Search among films with (11-20) faces for a given surface energy

The question here is which of 10 films with (11-20) faces has a surface energy of 1.454 J/m², within 0.090 J/m². I calculated the surface energy for one candidate at a time with MACE-MPA-0 in MACE 0.3.16.

The mean nearest-neighbour distance of each candidate is known from earlier calculations and is listed in the following table.

```
candidate	crystal structure	film	mean nearest-neighbour distance (Å)
ZrNbC2(11-20)	R-3m	8.0 Å	2.1920
ZrHfNbN3(11-20)	P3m1	4.8 Å	2.1674
HgGeSb2(11-20)	R3m	6.7 Å	2.6813
SrZn2SbAs(11-20)	P3m1	4.3 Å	2.6799
BeO(11-20)	wurtzite	5.4 Å	1.5672
NiCuSb2(11-20)	P-3m1	6.1 Å	2.5513
ZrMoN2(11-20)	P-6m2	4.5 Å	2.0941
Cd2AgAuSb2(11-20)	R3m	7.1 Å	2.8173
ZnHgSeS(11-20)	P3m1	4.1 Å	2.3857
Ga2SbAs(11-20)	P3m1	8.5 Å	2.5157
```

Earlier results show a tendency among films with (11-20) faces: a larger mean nearest-neighbour distance mostly goes with a lower surface energy. This served as a guide for the choice.

I began with Cd2AgAuSb2(11-20), which gave 0.458 J/m².

The value was too low. ZnHgSeS(11-20) has a smaller mean nearest-neighbour distance (2.3857 Å) and gave 0.149 J/m².

The result for ZnHgSeS(11-20) moved away from the target, against the rule of thumb, so the mean nearest-neighbour distance is not all that counts. With the result too low, a smaller mean nearest-neighbour distance was called for, and ZrMoN2(11-20) (2.0941 Å) came next, giving 1.419 J/m².

Its value matches the target of 1.454 J/m² within the tolerance, so this is the crystal I was looking for.